The aim is to identify, from 10 crystals of two elements, a crystal whose transverse speed of sound equals 2.5 km/s with a tolerance of 0.1 km/s. Candidates are calculated one after another with SevenNet-l3i5 in SevenNet 0.13.0.

The table below gives the mean nearest-neighbour distance of each candidate, taken from previous calculations.

```
candidate     structure  mean nearest-neighbour distance (Å)
Ca2Si      antifluorite                                 3.11
BaAl2       cubic Laves                                 3.20
Mo6C5              C2/m                                 2.11
CoNi3        Cu3Au type                                 2.48
Si3Ge7              R3m                                 2.43
SiGe               Pmm2                                 2.40
AlMo3              Immm                                 2.71
Zn3Mo        Cu3Au type                                 2.75
Si9C              I-4m2                                 2.26
NbP           rock salt                                 2.54
```

For crystals of two elements, earlier data suggest that the transverse speed of sound is mostly lower where the mean nearest-neighbour distance is larger, which is used to direct the search. We begin with Si3Ge7, for which the transverse speed of sound is 2.8 km/s. The result is above the target, so NbP, with a larger mean nearest-neighbour distance of 2.54 Å, is calculated next and gives 2.5 km/s. This crystal therefore meets the criterion of 2.5 km/s, and the search concludes after two runs.